The search covers 14 crystals that contain indium. The goal is a volume per atom of 28.16 Å³ within 0.80 Å³, calculated for each candidate in turn with PBE in VASP.

The table below lists the mean atomic mass of every candidate, which is already known.

<table>
<tr><th>candidate</th><th>structure</th><th>mean atomic mass (u)</th></tr>
<tr><td>In3GeO2</td><td>P4/mmm</td><td>74.8</td></tr>
<tr><td>AlIn3Sb2N2</td><td>P-6m2</td><td>80.4</td></tr>
<tr><td>AlIn5Sb6</td><td>P-4m2</td><td>111.0</td></tr>
<tr><td>InP</td><td>I-4m2</td><td>72.9</td></tr>
<tr><td>In4O5</td><td>P1</td><td>59.9</td></tr>
<tr><td>In4Ru</td><td>Im-3m</td><td>112.1</td></tr>
<tr><td>In2SiS</td><td>P2_1</td><td>72.4</td></tr>
<tr><td>AlIn2N3</td><td>Cmmm</td><td>49.8</td></tr>
<tr><td>InSb3</td><td>ReO3 type</td><td>120.0</td></tr>
<tr><td>InRu3</td><td>R-3c</td><td>104.5</td></tr>
<tr><td>In3Sb2As</td><td>Cmm2</td><td>110.5</td></tr>
<tr><td>In3BiP2</td><td>P3m1</td><td>102.6</td></tr>
<tr><td>InHgSe</td><td>P4/mmm</td><td>131.5</td></tr>
<tr><td>ZrInF3</td><td>P4mm</td><td>52.6</td></tr>
</table>

Among crystals that contain indium, those with a higher mean atomic mass mostly have a larger volume per atom in earlier results, and this guides our choice. InRu3 comes first, with a volume per atom of 15.90 Å³. That is too low, so the next candidate has a higher mean atomic mass: InHgSe, with 131.5 u. It gives 33.97 Å³. From a linear estimate, the target sits at a mean atomic mass of about 122.8 u. InSb3, with 120.0 u, is the nearest candidate left and gives 47.86 Å³. The rule of thumb fails for InSb3, whose result lies further from the target. Other factors besides the mean atomic mass matter, and the search continues. Since the value exceeds the target, In3Sb2As comes next, with a lower mean atomic mass of 110.5 u. It gives 28.16 Å³. The value is close enough to 28.16 Å³, so this crystal is the answer.